The search covers 14 crystals of space group P-4m2. Sought: a minimum direct gap of 2.26 eV within 0.20 eV, calculated with HSE06@PBE in GPAW, one candidate per run. The structures used here were first relaxed with r2SCAN. Listed below, the mean atomic mass of every candidate, known beforehand.

```
candidate  mean atomic mass (u)
Zr3HfO8                    48.3
AlInP2                     50.9
Zr3HfS8                    59.1
Al2SbAs                    62.7
Zr3HfSe8                   90.3
CdPbSe2                   119.4
Si3Ge                      39.2
AlGaIn2P4                  56.3
B2PN                       16.7
AlBN2                      16.5
Si3SnO8                    27.6
Cd6Te5S                   112.0
ZrGeO4                     38.0
AlInAs2                    72.9
```

Earlier results for crystals of space group P-4m2 show that a higher mean atomic mass mostly goes with a smaller minimum direct gap. This guides the choice of the next candidate.

First candidate: Si3SnO8, with a minimum direct gap of 5.58 eV. A higher mean atomic mass should lower the result. Candidate Zr3HfSe8 (90.3 u) gives 1.26 eV. From a linear estimate the target lies at a mean atomic mass of about 75.8 u. AlInAs2, with 72.9 u, comes nearest of those left and gives 1.36 eV. Being below the target, this result points to a crystal with a lower mean atomic mass. AlGaIn2P4, whose mean atomic mass is 56.3 u, gives 2.05 eV. A straight line through the last two results puts the target at a mean atomic mass of about 51.2 u. Nearest among those left: AlInP2 (50.9 u), giving 2.14 eV. The target was 2.26 eV, and this crystal meets it. Search stopped after five runs.